Our aim was to identify, among 10 crystals that contain niobium, a crystal with a volume per atom of 12.338 Å³ to within 0.300 Å³. Each candidate's volume per atom was calculated in turn with CHGNet 0.3.0 in the chgnet package. For each candidate we already had the mean atomic mass, as shown in the following table.

| candidate | mean atomic mass (u) |
|---|---|
| Nb3Al (Pm-3n) | 76.4 |
| NbRh3 (Cu3Au type) | 100.4 |
| Nb2Se5 (I4/mmm) | 83.0 |
| NbRh (Pmma) | 97.9 |
| NbIr3 (Cu3Au type) | 167.4 |
| NbCo3 (Cu3Au type) | 67.4 |
| ZrNbCN (P4/mmm) | 52.5 |
| NbSO (Cmmm) | 47.0 |
| TiNbV2O8 (Immm) | 30.9 |
| Hf3NbO8 (Amm2) | 63.0 |

Within crystals that contain niobium, earlier results show the mean atomic mass and the volume per atom rising together for the most part, with a higher mean atomic mass mostly meaning a larger volume per atom, and this informed the order of the search.

The search opened with ZrNbCN, which gave 11.923 Å³. As that fell short of the target, Hf3NbO8 followed, a crystal with a higher mean atomic mass (63.0 u), and it gave 11.241 Å³. Against our expectation, Hf3NbO8 took us further from the target, which shows that the mean atomic mass is not the only factor involved. The search went on nonetheless. With the value below the target, we moved to NbCo3, whose mean atomic mass of 67.4 u is higher, and found 12.181 Å³. This is the crystal that was sought, so the search ended here after three runs.